We set out to find which of 11 crystals that contain gallium has a band gap of 0.265 eV, within 0.040 eV, calculating the band gap with TPSS in VASP 6.6.1 for one candidate at a time. Structural relaxation had already been carried out with r2SCAN before these values were calculated. The table below gives the mean atomic mass of each candidate, which was known before the search began.

```
candidate	mean atomic mass (u)
Ga5InAs5P (Cm)	72.42
Al5Ga3Sb7As (P1)	79.46
AlGa4Sb5 (R3m)	91.47
GaIn3Sb2P2 (R3m)	89.96
Sc3Al3Ga2P8 (Cmm2)	37.69
ZrHfGa (Ima2)	113.15
AlGa3InSbAs4 (Cm)	77.24
Al5Ga3Sb2As6 (Cm)	64.82
Mn3CrGa2 (Amm2)	59.38
Ga5As4P (R3m)	67.93
Al3Ga2InAs5P (Cm)	61.73
```

Within crystals that contain gallium, earlier results show the mean atomic mass and the band gap moving in opposite directions for the most part, with a higher mean atomic mass mostly meaning a smaller band gap, and this informed the order of the search.

1. The search opened with ZrHfGa, which gave 0.000 eV.
2. Since the value lay below the target, the next candidate was AlGa4Sb5, which has a lower mean atomic mass of 91.47 u, and its calculation returned 0.249 eV.

With this result the sought crystal had been found, and no further candidates were examined.